# Screening crystals of space group R-3m for a chosen density

Which of 14 crystals of space group R-3m has a density of 6.7 g/cm³, within 0.3 g/cm³? The density is calculated with LDA in VASP, one candidate at a time. Each candidate comes with a known mean atomic mass, listed below.

```
candidate  mean atomic mass (u)
Na2BrCl                      40
Mg5Al3                       25
BiTe                        168
KNaCl2                       33
MnS                          43
Te                          128
CuPt                        129
Na2Cl                        27
Bi                          209
Ti7Mo                        54
MgIn2N2                      56
CsH                          67
GeCN2                        28
Li5Zn3                       29
```

For crystals of space group R-3m, earlier results link a higher mean atomic mass to a higher density in most cases, which guides the choice of candidate.

The first candidate is KNaCl2, with a density of 2.3 g/cm³. The value is too low, so Te is tried next for its higher mean atomic mass of 128 u. It gives 6.9 g/cm³. Being close enough to 6.7 g/cm³, this crystal ends the search.